At what thickness of a film with (100) faces does the density of states near the Fermi level of TaWN2 (Imm2) come to 0.45 states/eV per atom, within 0.03 states/eV per atom? To find out, we ran PBEsol calculations in VASP 6.6.1 at several settings. Because runs can only be done at 4.3, 5.8, 7.2 and 8.7 Å, the question has to be settled at one of these settings.

The search begins at 8.7 Å, where the value is 0.36 states/eV per atom.

The first run used the setting at the very end of the range, and its result came out too low. That leaves only the settings on one side of it, so the next run used 7.2 Å, which gave 0.47 states/eV per atom. This lies within the tolerance of the target, so the search ends here, after two runs.